We search for the biaxial strain in the (001) plane that brings the density of Mg4SiSnO8 (F-43m) to 4.27 g/cm³ ± 0.01 g/cm³. All runs use PBEsol in VASP 6.6.1. Only the settings -2.4, -1.6, -0.8 and 0 % can be used.

The first run, at −2.4 %, gives 4.34 g/cm³. The last result is too high, and stretching a crystal usually lowers its density. The next setting is −0.8 %. It yields 4.27 g/cm³. This lies within the tolerance. The search stops here, after two runs.